At what share of As replaced by P does the lattice parameter a of GaAlAs2 (Pmc2_1) reach 4.006 Å, within 0.008 Å? Calculations with PBEsol in VASP 6.6.1 were used to find out. Bear in mind that we can only look at 0, 25, 50, 75 and 100 %, since those are the settings for which runs can be done here.

A first calculation at 100 % yields 3.851 Å. The first run sat at one end of the available settings and its value came out too low. That leaves only the settings on one side, so the next run uses 50 %, which gives 3.926 Å. The last step went the right way but not far enough, so the next run is at 25 %, further on. It gives 3.965 Å. That moved toward the target without reaching it. Going further, to 0 %, gives 4.005 Å. This is within the tolerance of the target, so the search stops here after four runs.

The table below lists every run described above, in the order in which they were made.

```json
[
  {"share replaced (%)": 100, "a (Å)": 3.851},
  {"share replaced (%)": 50, "a (Å)": 3.926},
  {"share replaced (%)": 25, "a (Å)": 3.965},
  {"share replaced (%)": 0, "a (Å)": 4.005}
]
```